This section records a search among 14 films that contain mercury for one with an electron affinity of 3.387 eV, with a tolerance of 0.050 eV. Candidates are calculated one after another with HSE06 using the unnamed code.

The table below gives the band gap of each candidate, taken from earlier calculations.

\begin{tabular}{lrrr}
\hline
candidate & crystal structure & film & band gap (eV) \\
\hline
InHgPSe(11-20) & R3m & 8.4 Å & 1.687 \\
AlAgHg2S4(100) & I-42m & 14.4 Å & 2.011 \\
MgHgS2(010) & Cm & 10.3 Å & 2.625 \\
ZnHgSe2(100) & Pna2\_1 & 10.7 Å & 1.671 \\
Cd3Hg2SeS4(100) & I-4m2 & 4.2 Å & 2.288 \\
Mg2Zn2HgSe5(100) & I-4m2 & 4.1 Å & 2.685 \\
MgZn2Hg2Te5(100) & I-4m2 & 6.7 Å & 1.662 \\
MgHgTe2(110) & I-42d & 6.8 Å & 2.243 \\
CdHgS2(100) & Pna2\_1 & 7.2 Å & 2.012 \\
ZnCd2Hg2S5(010) & Cm & 8.1 Å & 2.233 \\
CdHg2Se2S(100) & Cmc2\_1 & 12.8 Å & 1.533 \\
Cd4HgTe4Se(010) & Imm2 & 11.4 Å & 1.523 \\
Mg2CdHgTe4(11-20) & P3m1 & 6.9 Å & 2.550 \\
HgZnTe2(110) & I-42d & 6.7 Å & 1.943 \\
\hline
\end{tabular}

In earlier results for films that contain mercury, a smaller electron affinity was mostly found where the band gap was larger. This relation, limited to films that contain mercury, is used to select candidates.

Beginning with InHgPSe(11-20), the result is 4.163 eV.

Since the result exceeds the target, Cd3Hg2SeS4(100) is chosen next for its larger band gap of 2.288 eV. Its value is 3.729 eV.

The value is too high. A crystal with a larger band gap is taken next, Mg2CdHgTe4(11-20) (2.550 eV), and gives 3.379 eV.

This is the crystal sought, as its value is close enough to 3.387 eV.